Searching films that contain chlorine for a given electron affinity

Here the aim is to find, among 9 films that contain chlorine, one with an electron affinity of 1.286 eV, within 0.100 eV. The calculations use PBEsol in GPAW and cover one candidate at a time. For each candidate, the band gap is already known from earlier calculations. The following table gives these values.

| candidate | crystal structure | film | band gap (eV) |
|---|---|---|---|
| Ba2ICl3(001) | – | 9 Å, I at the surface | 4.24 |
| Na2MnCl4(010) | Pbam | 11.7 Å | 1.84 |
| BaHCl(100) | P4/nmm | 8.7 Å | 3.50 |
| Zn6As3BrCl2(10-10) | P31m | 18.5 Å | 0.20 |
| YClO(100) | P4/nmm | 7.7 Å | 4.61 |
| K4NaCl5(001) | I4/m | 6.1 Å | 4.98 |
| TlBiCl4(010) | Cmmm | 5.1 Å | 2.30 |
| Rb2CuBr2Cl2(001) | Cmce | 3.6 Å | 0.65 |
| Na3YCl6(11-20) | R-3 | 3.5 Å | 4.52 |

For films that contain chlorine, a larger band gap mostly goes with a smaller electron affinity. The search uses this as a guide.

The first calculation is for Zn6As3BrCl2(10-10). Its electron affinity is 4.464 eV.

The value is too high. So the search moves to a larger band gap. The next candidate is Na3YCl6(11-20) (4.52 eV), which gives 2.175 eV.

Since this is too high, K4NaCl5(001) is chosen next. Its band gap, 4.98 eV, is larger. It gives 1.296 eV.

That matches the target. No further crystal needs to be checked.